Searching crystals that contain niobium for a chosen formation energy

We had 10 crystals that contain niobium and wanted one with a formation energy of -0.93 eV/atom, give or take 0.04 eV/atom. Each candidate took its own r2SCAN calculation in GPAW 26.7.0, one after the other. For every candidate the mean atomic mass was on hand from the start, listed in the table below.

| candidate | structure | mean atomic mass (u) |
|---|---|---|
| Ta2Nb4C3 | C2/m | 86 |
| Sr2HfNbO6 | P4/mmm | 54 |
| K4NbVAg2S8 | F222 | 48 |
| Nb3AlPtW3 | R3 | 132 |
| NbP | WC type | 62 |
| NbCu3Se2S2 | Cmm2 | 63 |
| NaNbN2 | R-3m | 36 |
| TaNb | CsCl type | 137 |
| Ta2Nb2CN3 | I4/mmm | 75 |
| ZrTaNbSi6 | P2 | 59 |

Among crystals that contain niobium, earlier results showed a higher mean atomic mass mostly going with a higher formation energy, and that guided which candidate we picked.

The first candidate was NbCu3Se2S2, and its formation energy came out as -0.68 eV/atom.

To bring the value down, the next pick had a lower mean atomic mass. It was Sr2HfNbO6, whose mean atomic mass was 54 u, and the result was -3.33 eV/atom.

Joining the last two results with a straight line, we put the target at a mean atomic mass of roughly 62 u. We took NbP, the closest one left at 62 u, and got -1.11 eV/atom.

The search came up empty. What we had computed, together with the rule behind the search, put the wanted mean atomic mass between 62 u and 63 u. When we went through the candidates not yet tried, none of them had a mean atomic mass in that interval. Our closest result was -1.11 eV/atom, for NbP.